The aim is to find the biaxial strain in the (0001) plane at which FeNiPt (P3m1) has a Fermi velocity of 3.76 ×10⁵ m/s, within 0.02 ×10⁵ m/s. The Fermi velocity is calculated with PBEsol in FLEUR MaX-R8.1. The available settings are limited to 0, +1, +2 and +3 %.

At 0 %, the first run yields 4.07 ×10⁵ m/s. Settings on only one side remain after the first run, at an extreme setting, returned a value that is too high. Running +1 % next gives 3.94 ×10⁵ m/s.

A straight line through the last two runs reaches the target at about +2.4 %. The nearest available setting is +2 %, which gives 3.77 ×10⁵ m/s. With this result inside the tolerance, the search is complete after three runs.